The task is to find which of 11 crystals that contain gallium has a band gap of 3.1 eV, within 0.1 eV. For this, the band gap of one candidate after another is calculated with PBE, using VASP 6.6.1.

Before the search is started, the known values of mean nearest-neighbour distance for the candidates are listed, taken from earlier calculations.

```
candidate           mean nearest-neighbour distance (Å)
Ga6SbPTe4 (C2/m)                                 2.7729
Ga3PO7 (R3m)                                     1.7328
GaAgO2 (R3m)                                     2.0601
Ga6PN5 (Cm)                                      2.0050
ZnGa4CdO8 (F-43m)                                2.0320
GaAgTe2 (I-42d)                                  2.7108
Al3Ga2InAs6 (P31m)                               2.4981
GaAuTeSe (P4/mmm)                                2.8281
LuGaAg2O4 (P-1)                                  2.0756
ScGaInN3 (P2_1/m)                                2.2055
GaAg2Sn (P-6m2)                                  2.8533
```

In earlier results for crystals that contain gallium, crystals with a larger mean nearest-neighbour distance mostly showed a smaller band gap. Candidates are therefore picked with this trend in mind. A value of 0.0 eV is obtained for GaAg2Sn, the first candidate. A smaller mean nearest-neighbour distance should bring the value up, so Ga3PO7 is chosen, with 1.7328 Å. Its result is 3.1 eV. The crystal that was sought has thus been found.